At which share of Sc replaced by Ga does the volume per atom of Sc2O3 (R-3c) reach 11.08 Å³, give or take 0.08 Å³? Calculations with PBEsol in GPAW 26.7.0 can answer that. Only 0, 25, 50, 75 and 100 % are available as settings for the runs.

We start at 100 % and get 9.98 Å³. The opening run sat at one end of the range of settings, and its value was too low. With only one direction left to explore, we move to 75 %, which produces 10.36 Å³.

The last two runs, joined by a straight line, reach the target at roughly 28 %. So the next run is at 25 %, the nearest setting available, giving 11.12 Å³. With this result inside the tolerance, the search is complete after three runs.

The table below lists every run described above, in the order in which they were made.

```
share replaced (%)	volume per atom (Å³)
100	9.98
75	10.36
25	11.12
```